We now use VASP 6.6.1 and LAK to find out at what biaxial strain in the (001) plane the volume per atom of YSc2InN4 (P2/m) comes to 13.31 Å³, allowing a tolerance of 0.02 Å³. We are limited to a fixed set of settings here, namely 0, +0.75, +1.5 and +2.25 %, so no other values can be chosen.

The first run, at 0 %, gives 12.87 Å³. At the moment the value is too low. It helps to recall that stretching a crystal usually gives it more volume. Following this, we choose +0.75 %, and the result is 13.02 Å³.

A straight line through the last two runs reaches the target at about +2.20 %. The nearest setting available is +2.25 %, which gives 13.32 Å³. The result is close enough to the target value of 13.31 Å³, so no further runs are needed.